Target: a lattice parameter a of 4.89 Å, within 0.05 Å, among 9 crystals with the rock-salt structure that contain fluorine. Each candidate is calculated in turn using PET-OMAD-S in UPET 0.3.1.

Known values of mean atomic mass for all candidates are as follows.

| candidate | mean atomic mass (u) |
|---|---|
| RbF | 52.2 |
| KF | 29.0 |
| AgF | 63.4 |
| AuF | 108.0 |
| LiF | 13.0 |
| TlF | 111.7 |
| CuF | 41.3 |
| NaF | 21.0 |
| CsF | 76.0 |

In crystals with the rock-salt structure that contain fluorine, as earlier results show, a larger lattice parameter a mostly accompanies a higher mean atomic mass. The search uses this as a guide. Candidate one is LiF: 4.00 Å. That is too low. The next candidate has a higher mean atomic mass: AgF (63.4 u), which gives 4.88 Å. The result is close enough to the target, and the search among crystals stops here.